The longitudinal speed of sound of crystals of space group I4/mmm: a search for a set value

The task is to find a crystal with a longitudinal speed of sound of 6.67 km/s, within 0.10 km/s. There are 9 crystals of space group I4/mmm to choose from. We calculate them one by one with PBEsol in VASP 6.6.1. Earlier calculations give the mean nearest-neighbour distance of each candidate. The table below lists them.

```
candidate  mean nearest-neighbour distance (Å)
Na3Sb                                    3.220
CaNi2Ge2                                 2.494
Nb3CN2                                   2.176
Nb2Ru                                    2.740
LaRh2Si2                                 2.555
Hf2TiN3                                  2.167
Ti3Ru2                                   2.624
SnPb4Se5                                 3.015
SrCu2Se2                                 2.630
```

For crystals of space group I4/mmm, earlier results link mean nearest-neighbour distance and longitudinal speed of sound. Where the mean nearest-neighbour distance is larger, the longitudinal speed of sound is mostly lower. This helps us pick candidates.

Our first choice is LaRh2Si2. The calculated longitudinal speed of sound is 5.77 km/s.

The result is too low. A crystal with a smaller mean nearest-neighbour distance should help. We choose CaNi2Ge2, at 2.494 Å, and get 4.97 km/s.

This goes against our guide. The result for CaNi2Ge2 is further from the target. Clearly the mean nearest-neighbour distance does not decide everything. The search goes on. To bring the value up, a crystal with a smaller mean nearest-neighbour distance is chosen: Hf2TiN3, at 2.167 Å. It gives 6.71 km/s.

So this is the crystal we were looking for.